To find the biaxial strain in the (0001) plane that gives Rb2PdC2 (P-3m1) an in-plane stress of -0.603 GPa (within 0.080 GPa), I ran a series of PBE calculations in VASP. The set of settings is fixed at -1.5, -0.75, +0.75 and +1.5 %, and runs outside that set are not possible.

The first calculation is at -1.5 % and yields -0.765 GPa. The value so far is too low. Since more stretching needs more tensile stress, the next setting to try is -0.75 %, which gives -0.368 GPa. Between the neighbouring settings -1.5 % and -0.75 % the result passes through -0.603 GPa, but neither run lands within tolerance, so no setting qualifies. The nearest is -1.5 %, giving -0.765 GPa. A linear estimate between the two places the target near -1.19 %.